## The effective electron mass of crystals of 5 elements and the choice of a crystal

An effective electron mass of 0.590 mₑ, within 0.020 mₑ, is sought among 11 crystals of 5 elements, calculating the candidates one by one with LDA in VASP 6.6.1. Earlier calculations supply the minimum direct gap of the candidates, which the table below collects.

| candidate | structure | minimum direct gap (eV) |
|---|---|---|
| BaSrHfTiO6 | Pmm2 | 2.529 |
| MgCu2SiSe3S | Cm | 1.062 |
| Na2SnBiAsS6 | P3 | 1.443 |
| LaScAlInO6 | R3 | 3.028 |
| LaNbSiGeO8 | I-4m2 | 2.718 |
| NaLiTaNbO6 | R3 | 3.240 |
| BaSrZrTiO6 | Pmm2 | 2.473 |
| ZrHfSiGeO8 | P-1 | 1.440 |
| AlAgH2CO5 | Imma | 2.592 |
| Hf4TiSi2SnO16 | P-4m2 | 3.759 |
| SrLiZrNbO6 | F-43m | 2.302 |

In crystals of 5 elements, as earlier results show, the effective electron mass mostly rises with the minimum direct gap, being larger where the minimum direct gap is larger, and the choice follows this.

For SrLiZrNbO6, the first candidate, the effective electron mass comes out as 0.461 mₑ. The result is too low, which points to a larger minimum direct gap. The next candidate is therefore BaSrZrTiO6, with a minimum direct gap of 2.473 eV, and it gives 0.583 mₑ. The result meets the target of 0.590 mₑ within the tolerance, so this is the crystal sought.